Finding the strain along [0001] under uniaxial stress that gives Ge3N4 (P6_3/m) a target band gap

Using PBE in Quantum ESPRESSO, we looked for the strain along [0001] under uniaxial stress at which the band gap of Ge3N4 (P6_3/m) equals 1.919 eV to within 0.003 eV. Runs are only possible at the following settings: -2, -1, 0, +1 and +2 %.

The first run, at −1 %, gives 1.913 eV.

That is below the target. To see which way the value moves, we also ran at +1 % and obtained 1.845 eV.

Since the last step took us further from the target, the next run is at −2 %, on the opposite side, and gives 1.920 eV.

This is within the tolerance, so −2 % is the answer, with a value of 1.920 eV.

Between the runs, the value of 1.919 eV would be hit exactly at around −1.86 %.